**Finding the biaxial strain in the (001) plane for a set Fermi velocity in WMoN2 (Imm2)**

Here, PBE calculations in VASP 6.6.1 locate the biaxial strain in the (001) plane that gives WMoN2 (Imm2) a Fermi velocity of 5.61 ×10⁵ m/s to within 0.02 ×10⁵ m/s. Runs are possible at 0, +1.2, +2.4 and +3.6 % only.

The initial setting is 0 %, and the result is 5.76 ×10⁵ m/s. The first result, from a setting at the end of the range, lies above the target. The remaining settings all lie on one side, and the search picks +2.4 % from them. This run returns 5.46 ×10⁵ m/s. By a linear estimate from the last two runs, the target lies at about +1.2 %. At the nearest setting, +1.2 %, the result is 5.62 ×10⁵ m/s. This meets the target of 5.61 ×10⁵ m/s within the tolerance, so no further run follows.